### Searching films with (110) faces for a target ionisation energy

The question is which of 11 films with (110) faces has an ionisation energy of 8.34 eV within 0.20 eV. To answer it, we calculate the ionisation energy with PBEsol in Quantum ESPRESSO, taking the candidates one by one. Before starting, we list the mean nearest-neighbour distance of each candidate, which is known from earlier calculations.

\begin{tabular}{lrrr}
\hline
candidate & crystal structure & film & mean nearest-neighbour distance (Å) \\
\hline
K2SiF6(110) & Fm-3m & 11.5 Å & 1.9393 \\
Sc3InN4(110) & P4/mmm & 11.3 Å & 2.1987 \\
Cs2InAgF6(110) & Fm-3m & 6.4 Å & 2.2715 \\
GaAlN2(110) & P4/mmm & 4.1 Å & 2.0332 \\
Al2O3(110) & C2/m & 5.7 Å & 1.7901 \\
Y2Sc2InN5(110) & I4mm & 7.0 Å & 2.2272 \\
LiCl(110) & rock salt & 10.7 Å & 2.4090 \\
ScInN2(110) & P4/mmm & 4.6 Å & 2.1794 \\
SiO2(110) & C222\_1 & 8.7 Å & 1.6198 \\
TiO2(110) & rutile & 6.5 Å & 1.8463 \\
NaBr(110) & rock salt & 8.4 Å & 2.8603 \\
\hline
\end{tabular}

Earlier results for films with (110) faces show that those with a larger mean nearest-neighbour distance mostly have a lower ionisation energy, and this guides our choice among the candidates.

1. The search opens with NaBr(110), whose calculated ionisation energy is 6.05 eV.
2. To raise the result, a candidate with a smaller mean nearest-neighbour distance is selected: LiCl(110) (2.4090 Å), giving 6.71 eV.
3. As the last result is too low, we pick ScInN2(110), whose mean nearest-neighbour distance of 2.1794 Å is smaller, and find 3.84 eV.
4. Contrary to the rule of thumb, ScInN2(110) took us further from the target, which shows that the mean nearest-neighbour distance does not decide everything. The search goes on. Since the value is too low, the search turns to a smaller mean nearest-neighbour distance, choosing SiO2(110) (1.6198 Å). It gives 8.26 eV.

This crystal thus meets the target of 8.34 eV within the tolerance, and the search is complete after four runs.